Using tblite and GFN1-xTB, we look for the biaxial strain in the (11-20) plane at which the calculated mean nearest-neighbour distance of Ru (hcp) equals 2.669 Å, allowing a deviation of 0.006 Å. Keep in mind that runs are available only at -3.6, -2.4, -1.2 and 0 %, so the answer has to be one of these values.

Our first run is at 0 %, and it comes out at 2.686 Å. Since the value is too high and stretching a crystal usually moves its atoms apart, there is no need to test settings on the other side. The next run, at -1.2 %, produces 2.656 Å. At this point the search stops without success: the settings -1.2 % and 0 % are adjacent, their results bracket the target of 2.669 Å, and both lie outside the tolerance. The nearest result belongs to -1.2 % and is 2.656 Å. A straight line through the two points crosses the target near -0.7 %.